### The mean nearest-neighbour distance across crystals of space group I4/mmm: locating a target value

Objective: one of 10 crystals of space group I4/mmm with a mean nearest-neighbour distance of 2.17 Å, to within 0.02 Å. Method: MS2 in VASP, one candidate per run.

The following table lists the known mean atomic mass of each candidate.

| candidate | mean atomic mass (u) |
|---|---|
| AlRe2 | 133.1 |
| P2SeO2 | 34.6 |
| WAs2 | 111.2 |
| Bi2SeO2 | 105.8 |
| Sb2SeO2 | 70.9 |
| Cu | 63.5 |
| Ta2O5 | 63.1 |
| SrPd2Ge2 | 89.1 |
| As2SeO2 | 52.2 |
| Al2CoRu | 53.5 |

Previous results for crystals of space group I4/mmm establish a tendency for the mean nearest-neighbour distance to be larger where the mean atomic mass is higher. The search makes use of this.

The search starts with WAs2: 2.64 Å.

This is above the target, so the next candidate has a lower mean atomic mass: As2SeO2, with a mean atomic mass of 52.2 u. It gives 2.28 Å.

Since the result is too high, the next candidate has a lower mean atomic mass. P2SeO2, with 34.6 u, gives 2.18 Å.

This is the crystal that was sought, and the search ends.